Calculations with r2SCAN in VASP 6.6.1 determine at which biaxial strain in the (001) plane the density of FeNi (P4/mmm) reaches 8.96 g/cm³ within 0.02 g/cm³. Computations were restricted to -4.5, -3, -1.5 and 0 %.

We start at 0 %, which gives 8.54 g/cm³. The current value is too low, and stretching a crystal usually lowers its density. Accordingly, -3 % is tried next and yields 8.83 g/cm³. A straight line through the last two runs reaches the target at about -4.3 %. The nearest available setting, -4.5 %, gives 8.97 g/cm³. This lies within tolerance, so the search stops after three runs.